We look for the biaxial strain in the (010) plane at which the minimum direct gap of CdSnO3 (C2/m) reaches 0.42 eV, within 0.01 eV, using LDA in CP2K. Any run has to use one of -1, 0, +1 and +2 %.

We start at 0 % and obtain 0.48 eV.
Too high so far. To find the right direction, a second run at +2 % is made, giving 0.35 eV.
Linearly, the last two runs point to about +0.9 %. Running at +1 %, the nearest available, yields 0.42 eV.
That is close enough to the target of 0.42 eV, and the search stops here.

Below is every run from this study, in chronological order.

\begin{tabular}{lr}
\hline
strain (\%) & minimum direct gap (eV) \\
\hline
0 & 0.48 \\
2 & 0.35 \\
1 & 0.42 \\
\hline
\end{tabular}